At which share of S replaced by Te does the lattice parameter a of Cd4SeS3 (Cm) reach 16.1495 Å, within 0.0700 Å? We answer this with PET-OMat-S calculations in UPET 0.3.1. Settings available for runs: 0, 33.3, 66.7 and 100 %. Intermediate values are not covered.

At 100 %, the calculation gives 17.0675 Å. 66.7 % is tried next and gives 16.6141 Å. It was the only direction left, because the first run used an extreme setting and its value was too high. A straight line through the last two runs reaches the target at about 33 %. The nearest available setting is 33.3 %, which gives 16.1229 Å. The result lies within the tolerance, and the search ends after three runs.